Tuning the minimum direct gap of WO3 (Cmcm) by strain along [100] under uniaxial stress

Target: a minimum direct gap of 1.69 eV for WO3 (Cmcm), within 0.01 eV. The setting varied is strain along [100] under uniaxial stress, and the minimum direct gap is calculated with r2SCAN using VASP. Only the following settings can be checked: -3, -2, -1 and 0 %.

The first run, at 0 %, gives 1.79 eV. Too high at the extreme setting means every candidate left lies on one side of it. The next run uses −2 % and returns 1.72 eV. A straight line through the last two runs reaches the target at about −2.9 %. The nearest available setting is −3 %, which gives 1.69 eV. That is within tolerance of the target, so the search stops here.